Finding the biaxial strain in the (111) plane at which Sr2HfTiO6 (Fm-3m) reaches a target density

We seek the biaxial strain in the (111) plane at which the density of Sr2HfTiO6 (Fm-3m) reaches 6.08 g/cm³ within 0.01 g/cm³, using calculations with PBE in VASP. Runs exist for 0, +0.8, +1.6 and +2.4 % and for no other setting.

The first run, at 0 %, gives 6.27 g/cm³. As stretching a crystal usually lowers its density and the result so far is too high, the search moves to +1.6 %, giving 6.15 g/cm³. A linear estimate from the last two runs puts the target at about +2.53 %. The nearest setting available is +2.4 %, which gives 6.08 g/cm³. This is within tolerance of the target, and the search ends.